## Setting the volume per atom of Ta2NbN3 (P-62m) through the choice of biaxial strain in the (0001) plane

Calculations with PBE in GPAW 26.7.0 determine at which biaxial strain in the (0001) plane the volume per atom of Ta2NbN3 (P-62m) reaches 10.68 Å³ within 0.02 Å³. The accessible settings are limited to -1.5, -1, -0.5 and 0 %.

We start at -1 %, which gives 10.73 Å³. The result is too high. It is known that stretching a crystal usually gives it more volume, which points to -1.5 %. The run at -1.5 % gives 10.65 Å³. The search ends without a match: -1.5 % and -1 % are adjacent settings whose results bracket 10.68 Å³, but both lie outside the tolerance. -1.5 % comes closest, at 10.65 Å³, and a straight line between the two results meets the target near -1.31 %.